Search among crystals that contain hafnium for a prescribed density of states near the Fermi level

The search concerns which of 11 crystals that contain hafnium has a density of states near the Fermi level of 0.54 states/eV per atom to within 0.02 states/eV per atom. Candidates are evaluated one by one using PBEsol in CP2K.

Earlier calculations provide the volume per atom of every candidate, and these values are collected below.

```
candidate   structure  volume per atom (Å³)
HfMoC            P31m                 13.83
Zr2HfTiN2          Pm                 14.79
HfC         rock salt                 12.22
ZrHf2TaN4        R-3m                 11.16
Hf2Nb2C3N         R3m                 11.37
Hf3TiN4         Pm-3m                 10.92
HfTiSiGe         Pmm2                 16.49
HfRh3      Cu3Au type                 14.81
HfAlTlP2        P-4m2                 24.89
HfAlTlBi2       P-4m2                 31.90
HfTa2SiC4        P3m1                 13.34
```

Among crystals that contain hafnium, a higher density of states near the Fermi level has mostly been found together with a larger volume per atom in earlier work. The selection is guided accordingly.

Hf2Nb2C3N is calculated first and gives 0.34 states/eV per atom.

A larger volume per atom is sought next because the value is too low, and HfTiSiGe, with a volume per atom of 16.49 Å³, gives 0.55 states/eV per atom.

This result is within the tolerance, so this crystal was identified as the one sought.